A search over pressure for a chosen volume per atom of TiAl2Ag (P4/mmm)

Calculations with PBE in VASP were used to determine at which pressure the volume per atom of TiAl2Ag (P4/mmm) came to 15.449 Å³, within 0.040 Å³. Only the settings 0, 1.5, 3, 4.5 and 6 GPa were available for the runs.

A first run was made at 0 GPa and gave 16.259 Å³. The result up to this point had been too high. As pressure lowers the volume per atom, 3 GPa lay on the side that should correct this, and it gave 15.841 Å³. A linear estimate from the last two runs put the target at about 5.8 GPa, so the next run was made at the nearest available setting, 6 GPa. It gave 15.473 Å³. Since this fell within the tolerance, the search stopped after three runs.